Which of 9 crystals that contain zinc has a band gap of 1.252 eV, within 0.080 eV? The band gap is calculated with LDA in Quantum ESPRESSO for one candidate at a time. Relaxation of the crystal structures had been done with PBEsol before the present calculations. The mean atomic mass of each candidate is already known and is listed below.

| candidate | mean atomic mass (u) |
|---|---|
| ZnS (zinc blende) | 48.72 |
| ZnInCdCuS4 (I-4) | 60.55 |
| ZnAu2SiS4 (I-4) | 76.96 |
| ZnF2 (rutile) | 34.46 |
| ZnIn2O4 (spinel) | 51.29 |
| ZnHgO2 (R3m) | 74.49 |
| ZnSe (wurtzite) | 72.18 |
| ZnCdHgSe3 (Imm2) | 102.55 |
| MgZn3O4 (P3m1) | 35.56 |

For crystals that contain zinc, previous results indicate that the band gap is mostly smaller where the mean atomic mass is higher. The search uses this to select candidates.

First, ZnAu2SiS4 is calculated. Its band gap comes out as 0.521 eV.

The result is too low. The next candidate therefore has a lower mean atomic mass: ZnInCdCuS4, at 60.55 u, which gives 0.433 eV.

The result for ZnInCdCuS4 moved away from the target, against the rule of thumb, so the mean atomic mass is not all that counts. The search goes on. Since the value is too low, ZnS is chosen next for its lower mean atomic mass of 48.72 u. It yields 1.967 eV.

A straight line through the last two results puts the target at a mean atomic mass of about 54.23 u. Among the crystals left, ZnIn2O4 comes nearest, with 51.29 u, and it gives 1.234 eV.

After four runs, ZnIn2O4 is found to meet the target, with 1.234 eV.